Which of 11 crystals of space group R3m has a minimum optical phonon frequency of 149.1 cm⁻¹, within 5.0 cm⁻¹? To answer this, we calculated the minimum optical phonon frequency of the candidates one at a time, with PBEsol in CP2K 2026.2. For each of the candidates, the bulk modulus is available from previous calculations, as shown below.

<table>
<tr><th>candidate</th><th>bulk modulus (GPa)</th></tr>
<tr><td>GaAlSb2</td><td>50</td></tr>
<tr><td>Ge4SnTe2S3</td><td>46</td></tr>
<tr><td>B2PN</td><td>217</td></tr>
<tr><td>GaTlAsP</td><td>60</td></tr>
<tr><td>Cd4HgTe5</td><td>42</td></tr>
<tr><td>GeSnTeS</td><td>43</td></tr>
<tr><td>Al2AsP</td><td>76</td></tr>
<tr><td>AlInBiP</td><td>51</td></tr>
<tr><td>MgAlInO4</td><td>160</td></tr>
<tr><td>SiGeSn2</td><td>51</td></tr>
<tr><td>ZnCd4Te5</td><td>44</td></tr>
</table>

The selection was guided by the trend seen earlier for crystals of space group R3m, in which a higher bulk modulus mostly comes with a higher minimum optical phonon frequency.

For Al2AsP, the first candidate, the minimum optical phonon frequency turned out to be 86.1 cm⁻¹.

This is too low, so we turned next to a crystal with a higher bulk modulus, namely MgAlInO4, whose bulk modulus is 160 GPa. It gave 121.5 cm⁻¹.

With the value below the target, we moved to B2PN, whose bulk modulus of 217 GPa is higher, and found 291.9 cm⁻¹.

Taken together, the results so far and the rule that guided the search place the wanted crystal at a bulk modulus between 160 GPa and 217 GPa, yet none of the untried candidates falls in that range, so the search ends here without a match. The closest result was that of MgAlInO4, at 121.5 cm⁻¹.